# Tuning the mean nearest-neighbour distance of LaNbPb2O6 (Pmm2) by changing the share of O replaced by S

The task: find the share of O replaced by S at which LaNbPb2O6 (Pmm2) has a mean nearest-neighbour distance of 2.45 Å, give or take 0.02 Å. Calculations with PBEsol, run in the unnamed code, will answer it. Keep in mind that runs can only be done at the following settings: 0, 33.3, 50, 83.3 and 100 %.

Our first try is at 0 %, and it gives 2.08 Å. The first run already used a setting at the end of the range, and its value came out too low. That leaves only the settings on one side of it, so the next run uses 33.3 %. It gives 2.16 Å.

We are moving the right way but have not arrived. A run further on, at 83.3 %, gives 2.45 Å. That is within the tolerance of the target, so the search is finished.

Below, each run from the steps above appears once, in the same order as in the text.

| share replaced (%) | mean nearest-neighbour distance (Å) |
|---|---|
| 0 | 2.08 |
| 33.3 | 2.16 |
| 83.3 | 2.45 |